We have 9 films that contain sulfur. We want one whose electron affinity is 2.654 eV, give or take 0.100 eV. Candidates are calculated one by one with PBE0@PBE in GPAW. The structures were relaxed beforehand with r2SCAN. Below is the band gap for each candidate. These values come from earlier calculations.

| candidate | crystal structure | film | band gap (eV) |
|---|---|---|---|
| Zn5SeS4(100) | Imm2 | 5.7 Å | 4.1 |
| CaSO4(100) | Cmcm | 7.0 Å | 8.2 |
| HfSnS4(110) | Imma | 5.1 Å | 3.0 |
| KInS2(11-20) | R-3m | 7.9 Å | 4.1 |
| La2SO2(10-11) | P-3m1 | 6.2 Å | 5.1 |
| Zn2BeSeS2(010) | Imm2 | 11.1 Å | 4.4 |
| LaSO(110) | Cmce | 8.1 Å | 3.7 |
| Pb2SeS(100) | Pmn2_1 | 8.6 Å | 2.4 |
| Cd4PbS5(010) | C2/m | 7.8 Å | 2.3 |

Earlier work on films that contain sulfur helps here. In those crystals, the electron affinity mostly falls as the band gap rises. So we pick candidates accordingly. First up is HfSnS4(110), with a result of 4.086 eV. Too high. The next candidate should have a larger band gap. We take La2SO2(10-11) (5.1 eV), which gives 0.731 eV. The value falls short. We choose LaSO(110) next, since its band gap, 3.7 eV, is smaller. It gives 1.004 eV. No match, then. The band gap of the wanted crystal ought to lie between 3.0 eV and 3.7 eV. That follows from the results and from the rule that guided the search. Yet none of the remaining candidates has a band gap in that range. The best result was for HfSnS4(110): 4.086 eV.